For WMo3Se2S6 (Cm), we seek the biaxial strain in the (100) plane at which the band gap comes to 0.810 eV within 0.040 eV, using r2SCAN+D3(BJ) calculations in VASP. Calculations are available only at 0, +1.5, +3 and +4.5 %, so the answer must be chosen from these settings.

The first run, at 0 %, gives 0.919 eV. The value from the first run, made at a limiting setting, exceeds the target. The search therefore continues on the only side left, where +3 % gives 0.458 eV. Between 0 % and +3 % the value passes the target, so the search continues at +1.5 %, which gives 0.720 eV. Between the neighbouring settings 0 % and +1.5 % the result crosses 0.810 eV, but no available setting lands within the tolerance. The closest is +1.5 %, at 0.720 eV. A linear estimate puts the crossing at about +0.8 %.